## Reaching a chosen volume per atom in Fe2Si3 (P-4c2) by adjusting biaxial strain in the (001) plane

The question here concerns Fe2Si3 (P-4c2): what biaxial strain in the (001) plane brings its volume per atom to 11.95 Å³, give or take 0.02 Å³? Calculations with PET-OMAD-S, carried out in UPET, provide the answer. For this question we are restricted to runs at 0, +0.75, +1.5 and +2.25 %.

We begin at +0.75 %, where the calculation yields 11.78 Å³. The result up to this point is too low. It is known that stretching a crystal usually gives it more volume, so the setting has to be shifted accordingly, and with +2.25 % the calculation gives 12.01 Å³. With the target enclosed by the runs at +0.75 % and +2.25 %, the next choice is +1.5 %, between these two settings. There the result is 11.90 Å³. Although the target of 11.95 Å³ lies between the results for +1.5 % and +2.25 %, which are neighbours among the available settings, neither result is within the tolerance, so no setting meets the requirement. The nearest is +1.5 %, giving 11.90 Å³. Interpolating linearly between the two suggests that the target would be reached at roughly +1.84 %.

All of the calculations mentioned above appear in the table below, listed in the order in which they were run.

| strain (%) | volume per atom (Å³) |
|---|---|
| 0.75 | 11.78 |
| 2.25 | 12.01 |
| 1.5 | 11.90 |